Let us ask at what pressure the Fermi velocity of ScB2 (P6/mmm) equals 6.23 ×10⁵ m/s, allowing a tolerance of 0.01 ×10⁵ m/s. The answer comes from calculations with PBEsol, made in FLEUR MaX-R8.1. Only a discrete set of settings can be examined here, namely 0, 5, 10, 15 and 20 GPa.

We begin at 0 GPa and obtain 6.06 ×10⁵ m/s. A value that is too low at the very edge of the range leaves only one side to search. Of the settings on that side, 10 GPa comes next. It gives 6.18 ×10⁵ m/s. A linear estimate from the last two runs places the target near 14.2 GPa. We take the nearest available setting, 15 GPa, and obtain 6.23 ×10⁵ m/s. This lies within the tolerance of the target, so the search ends after three runs.